**Fermi velocity of Re (hcp) as a function of pressure**

The target is a Fermi velocity of 5.702 ×10⁵ m/s ± 0.007 ×10⁵ m/s for Re (hcp). The required pressure is found from PBEsol runs in SIESTA. The accessible settings are restricted to 0, 2, 4, 6 and 8 GPa.

The run at 0 GPa returns 5.588 ×10⁵ m/s. The opening run at an extreme setting came out too low, which leaves settings on one side only. At 4 GPa, the value is 5.655 ×10⁵ m/s.

From a straight line through the last two points, the target lies near 6.8 GPa. The run at 6 GPa, closest to it, yields 5.680 ×10⁵ m/s. The last two results, joined by a straight line, meet the target near 7.8 GPa. At 8 GPa, the closest available setting, the value is 5.716 ×10⁵ m/s. Between the adjacent settings 6 GPa and 8 GPa, the result crosses the target of 5.702 ×10⁵ m/s without either falling within tolerance. 8 GPa is closest, with 5.716 ×10⁵ m/s. Linear interpolation gives about 7.2 GPa.

Runs are summarized below in the sequence in which they were carried out.

| pressure (GPa) | mean Fermi velocity (×10⁵ m/s) |
|---|---|
| 0 | 5.588 |
| 4 | 5.655 |
| 6 | 5.680 |
| 8 | 5.716 |